We search 11 crystals of space group P2_1 for a band gap of 1.06 eV, allowing 0.10 eV. The candidates are calculated one after another with rVV10, using the unnamed plane-wave code. We begin from earlier calculations, which give the following volume per atom for the candidates.

| candidate | volume per atom (Å³) |
|---|---|
| TeH6C8 | 11.6 |
| GeSnF4 | 16.5 |
| Ge2Sn2TeS5 | 27.4 |
| H3C8N2O2 | 10.6 |
| Pd2TeSeS2 | 22.7 |
| H5C7 | 9.4 |
| H6C8S | 10.2 |
| H6SeC8 | 10.7 |
| H6C8O | 9.5 |
| GePbF4 | 15.7 |
| Ge2Sn2Te3S3 | 30.2 |

The choice is guided by earlier results for crystals of space group P2_1, in which a larger volume per atom mostly comes with a smaller band gap.

Our first choice is H6C8O, and its band gap is 2.68 eV.

Too high. A larger volume per atom should help, so the next candidate is GeSnF4, with a volume per atom of 16.5 Å³. It gives 3.69 eV.

The rule of thumb fails for GeSnF4, whose result moved away from the target. So the volume per atom is not the whole story. We continue the search. To bring the value down, we pick a crystal whose volume per atom is larger: Ge2Sn2Te3S3, at 30.2 Å³. The result is 0.31 eV.

A linear estimate based on the last two results points to a volume per atom of about 27.2 Å³. We take Ge2Sn2TeS5, whose volume per atom of 27.4 Å³ is closest among those left, and get 1.13 eV.

The search is therefore complete after four runs, and this crystal is the answer.